This search covers 11 crystals that contain indium. The goal is a shear modulus of 112.1 GPa, within 4.0 GPa. Candidates are calculated one at a time with PET-OMAD-S in UPET 0.3.1.

The mean nearest-neighbour distance of each candidate was calculated earlier. The next table gives these values.

```
candidate,mean nearest-neighbour distance (Å)
GaInSbAs (Pmm2),2.580
Sc4GaInN6 (C2/m),2.183
AlGaIn2AsP3 (Cm),2.417
In3SbAsP (Imm2),2.637
ScAlInN3 (Cc),1.972
AlIn4SbAsP3 (P1),2.501
InSb (zinc blende),2.822
ScGaIn2N4 (R-3m),2.225
Sc2AlIn2N5 (R-3m),2.215
K2AlInTe4 (I-42m),2.904
YInN2 (P3m1),2.186
```

For crystals that contain indium, earlier results link two properties. A larger mean nearest-neighbour distance mostly comes with a lower shear modulus. We pick candidates with this in mind.

1. The first candidate is ScGaIn2N4. Its shear modulus comes out as 95.2 GPa.
2. This is too low. So we pick a crystal with a smaller mean nearest-neighbour distance: Sc4GaInN6, with 2.183 Å. It gives 121.1 GPa.
3. The last result is too high. We therefore try Sc2AlIn2N5, whose mean nearest-neighbour distance of 2.215 Å is larger. This gives 112.6 GPa.

This is the crystal we were looking for. The search stops here.